The task is to pick out, from 12 crystals that contain carbon, a crystal whose elastic constant C11 is 193.83 GPa within 10.00 GPa. Candidates are run one after another with MACE-MPA-0 in MACE 0.3.16.

The candidates and their formation energies, known from earlier runs:

| candidate | structure | formation energy (eV/atom) |
|---|---|---|
| MoC | P6_3mc | 0.3298 |
| V8CN | P4/mmm | -0.3109 |
| Mn3In2Ru3C2 | P-4m2 | 0.0098 |
| TaNb2VC3 | R3m | -0.5489 |
| TiWSiC | R3m | -0.4369 |
| Nb2WCN2 | P-6m2 | -0.5324 |
| TiCrC | P3m1 | -0.3931 |
| V6Zn2SeC | P4/mmm | 0.2556 |
| Nb3CN2 | P-3m1 | -0.8100 |
| Y2SeC | R-3m | -1.2095 |
| Hf3C2N | P-3m1 | -1.3465 |
| Zr3Ta3Al2C4 | P3m1 | -0.6711 |

Earlier results for crystals that contain carbon show that those with a higher formation energy mostly have a lower elastic constant C11. Used this to choose the next candidate. Started with V6Zn2SeC. Its elastic constant C11 comes out at 318.64 GPa. Going to a higher formation energy because the value is too high: MoC, formation energy 0.3298 eV/atom, result 193.42 GPa. Match found: this is the crystal that was looked for. Search closed.